# Which biaxial strain in the (0001) plane brings the volume per atom of Zr2Ti2MoC5 (R3m) to a set value

The task is to find the biaxial strain in the (0001) plane at which the volume per atom of Zr2Ti2MoC5 (R3m) reaches 11.887 Å³, within 0.030 Å³. We answer it with MACE-MPA-0 calculations in MACE. Calculations are available only at -1.5, 0, +1.5 and +3 %, so the answer has to be chosen from among these settings.

The search opens with a run at 0 %, which gives 11.435 Å³. We know that stretching a crystal usually gives it more volume. With the value so far too low, this tells us to continue with +1.5 %, and that run yields 11.660 Å³. A linear estimate based on the last two runs gives about +3.0 %. The nearest possible setting, +3 %, yields 11.888 Å³. This meets the target of 11.887 Å³ within the tolerance, which ends the search.